We search 12 crystals of space group R-3m for a volume per atom of 18.218 Å³, within 0.500 Å³. One candidate is calculated at a time, with PBE in VASP. For all candidates, the mean atomic mass is known in advance:

| candidate | mean atomic mass (u) |
|---|---|
| LaV12B6 | 43 |
| Zr3Hf2N5 | 70 |
| ZnCdTe2 | 108 |
| ZrNbSi2 | 60 |
| CuScO2 | 35 |
| Ni2Cu3Rh3 | 77 |
| ScInN2 | 47 |
| Nd2Ga2Co15 | 69 |
| Ge4SnSe5 | 80 |
| Er2Fe17C3 | 60 |
| KLuS2 | 70 |
| V3BiSb | 97 |

For crystals of space group R-3m, earlier results link the two properties. Those with a higher mean atomic mass mostly have a larger volume per atom. The next candidate is chosen on this basis. Candidate 1 is Ge4SnSe5, with a result of 23.677 Å³. Too high. We pick a candidate with a lower mean atomic mass, ZrNbSi2 (60 u). The result is 18.236 Å³. The search is complete. This is the crystal it was looking for.